The target is a volume per atom of 14.86 Å³ for TiSi2 (Fddd), within 0.09 Å³. We calculate with r2SCAN in VASP to locate the share of Si replaced by Ge that gives it. Runs are available at 0, 25, 50, 75 and 100 % and at no other setting.

The first run, at 0 %, gives 13.99 Å³. Because the first run sits at an extreme setting and falls short of the target, every remaining candidate lies on one side of it. The next run uses 25 % and yields 14.45 Å³.

From the last two runs, a linear estimate puts the target at about 47 %. The run at 50 %, the nearest available setting, returns 14.90 Å³. This is within the tolerance, so the search ends.